## Search over strain along [010] under uniaxial stress for a target band gap of Al2GaB3N6 (Cm)

At which strain along [010] under uniaxial stress does the band gap of Al2GaB3N6 (Cm) reach 1.72 eV, within 0.01 eV? PBE+D3(BJ) calculations in ABINIT 10.8.3 are used to find out. Only -0.75, 0, +0.75 and +1.5 % can be used as settings for the runs.

We start at 0 % and obtain 1.55 eV. This is too low, and one run does not show which way to go. A second run at -0.75 % gives 1.47 eV. A straight line through the last two runs reaches the target at about +1.59 %. The nearest available setting is +1.5 %, which gives 1.72 eV. This is within the tolerance, so the search ends after three runs.